Searching crystals of three elements for a given elastic constant C12

Which of 10 crystals of three elements has an elastic constant C12 of 36.52 GPa, within 5.00 GPa? We calculate the elastic constant C12 with MACE-MPA-0 in MACE, one candidate at a time.

The starting point is the volume per atom of each candidate, which earlier calculations supply as follows.

```
candidate          volume per atom (Å³)
CdCN2 (R-3m)                      13.75
Co2Cu2Ru (I4/mmm)                 12.04
GdCdHg (P6_3/mmc)                 25.04
Sc3BBi (Pm-3m)                    20.49
Ni2SeS (P-6m2)                    14.50
ZnHg4S5 (R3m)                     25.70
Ca3GaN3 (P4/mmm)                  16.49
HfPbO3 (P4/mbm)                   14.23
FeNi6Pt (Fm-3m)                   11.77
TiCo2Ni (P4/mmm)                  11.76
```

The choice of the next candidate follows a trend seen in earlier results for crystals of three elements: a larger volume per atom mostly comes with a lower elastic constant C12.

We take Co2Cu2Ru first and obtain an elastic constant C12 of 138.48 GPa. Since the result exceeds the target, the next candidate has a larger volume per atom. We take Sc3BBi (20.49 Å³) and find 29.99 GPa. Since the result falls short of the target, the next candidate has a smaller volume per atom. We take Ca3GaN3 (16.49 Å³) and find 39.43 GPa. The crystal therefore satisfies the condition, and the search stops here.